Among 11 films with (11-20) faces, we seek one whose ionisation energy is 5.772 eV, within 0.040 eV. Calculations with PBE+D3 in SIESTA 5.4.2 check the candidates one at a time. Before these calculations, the structures had been relaxed with PBEsol.

Earlier calculations supply one number per candidate: its band gap. The table gives these numbers.

| candidate | crystal structure | film | band gap (eV) |
|---|---|---|---|
| Al3Ga2SbAs4(11-20) | R3m | 6.1 Å | 0.2 |
| GaAlAs2(11-20) | P3m1 | 8.0 Å | 1.5 |
| AlGa2AsP2(11-20) | P3m1 | 7.8 Å | 1.2 |
| MgGeN2(11-20) | P3m1 | 8.0 Å | 0.8 |
| LaAlO3(11-20) | R-3c | 5.4 Å | 3.8 |
| ZnCdNCl(11-20) | R3m | 6.9 Å | 1.2 |
| GaInP2(11-20) | P3m1 | 6.0 Å | 1.1 |
| InAlN2(11-20) | P3m1 | 9.9 Å | 1.1 |
| ZnCd3Se2S2(11-20) | R3m | 6.2 Å | 2.0 |
| Zn2TeSe(11-20) | R3m | 4.1 Å | 2.9 |
| AlInO3(11-20) | R3c | 10.3 Å | 1.9 |

Earlier results for films with (11-20) faces show a pattern. Those with a larger band gap mostly have a higher ionisation energy. This guides the choice of the next candidate.

1. For GaAlAs2(11-20), the first candidate, the ionisation energy is 5.279 eV.
2. That falls short. Next is Zn2TeSe(11-20), whose band gap is larger at 2.9 eV. The calculation yields 5.494 eV.
3. That is too low. So the next crystal should have a larger band gap. We pick LaAlO3(11-20), with 3.8 eV. It gives 5.756 eV.

The result is within the tolerance of the target value. This crystal is the answer.